Among 9 crystals that contain cadmium, which one has an effective electron mass of 0.17 mₑ (within 0.01 mₑ)? We compute candidates singly with LAK in VASP 6.6.1. The calculations start from structures already relaxed with r2SCAN.

The table below lists the minimum direct gap for each candidate, taken from earlier calculations.

| candidate | structure | minimum direct gap (eV) |
|---|---|---|
| Ba2CdO3 | Pnma | 2.8 |
| CdSnO3 | C2/m | 1.4 |
| CdAl2O4 | spinel | 3.6 |
| Zn3CdO4 | Cm | 1.0 |
| Mg2Zn5CdO8 | Cm | 1.5 |
| Hf4ZnCdO10 | Amm2 | 4.2 |
| TiCd2SnO6 | R3 | 3.2 |
| Zn4CdO5 | I-4m2 | 0.9 |
| CdHgSeS | P3m1 | 0.5 |

Among crystals that contain cadmium, a larger minimum direct gap mostly goes with a larger effective electron mass, according to earlier results. This guides our choice of candidates.

CdAl2O4 comes first. Its effective electron mass is 0.34 mₑ.

Too high, so we turn to a smaller minimum direct gap and pick Mg2Zn5CdO8 (1.5 eV). The result is 0.26 mₑ.

That is too high, so we take a crystal with a smaller minimum direct gap: CdHgSeS, with 0.5 eV. It gives 0.06 mₑ.

Fitting a straight line to the last two results places the target at a minimum direct gap of about 1.1 eV. Zn3CdO4, at 1.0 eV, is the closest of those left, and its result is 0.17 mₑ.

The result satisfies the target 0.17 mₑ, so the search ends here. It takes four runs.